The question was at which strain along [100] under uniaxial stress SrHfO3 (Imma) would have a transverse strain of -0.10 %, to within 0.02 %. Calculations with PBEsol in VASP were used to answer it. Calculations could be done only for the settings -1, -0.5, +0.5 and +1 %, and no values between or beyond these were available.

The first setting tried was +1 %, and the result was -0.23 %. At this point the value was too low. From physics, a crystal that is stretched in one direction usually shrinks across it. Following this, -0.5 % was run next and gave 0.12 %.

From a straight line through the two most recent runs, the target lay at about +0.44 %. The next run was made at +0.5 %, the nearest available setting, and gave -0.11 %. Since this lay within the tolerance, no further runs were needed, and three runs had been made in total.